Setting the minimum direct gap of WSiO5 (Pm) by means of biaxial strain in the (001) plane

Runs with PBEsol in VASP are used to find the biaxial strain in the (001) plane at which WSiO5 (Pm) reaches a minimum direct gap of 2.51 eV. A deviation of up to 0.01 eV is accepted. Calculations are available only at 0, +0.5, +1 and +1.5 %.

The first run is at 0 %. It gives 2.60 eV. A value that is too high came from the first run. That run used a setting at the end of the range. The remaining candidates all lie on one side. +0.5 % comes next. The result is 2.55 eV. By a straight line through the last two results, the target lies at about +0.90 %. Of the available settings, +1 % is nearest. It yields 2.51 eV. This is within the tolerance. The search ends here.

The runs described above are listed below in the order in which they were made.

```
strain (%),minimum direct gap (eV)
0,2.60
0.5,2.55
1,2.51
```